### Finding the pressure that gives MgO (rock salt) a chosen mean nearest-neighbour distance

For MgO (rock salt), the task is to find the pressure at which the mean nearest-neighbour distance equals 2.087 Å to within 0.002 Å. The runs below are r2SCAN calculations done in VASP. The set of allowed settings is limited to 0, 3, 6 and 9 GPa.

The search begins with a run at 9 GPa, which gives 2.064 Å.

At this point the value is too low. It is known that pressure usually brings the atoms closer together, so the search moves to 3 GPa. The result there is 2.086 Å.

This is within the tolerance, so the search ends after two runs.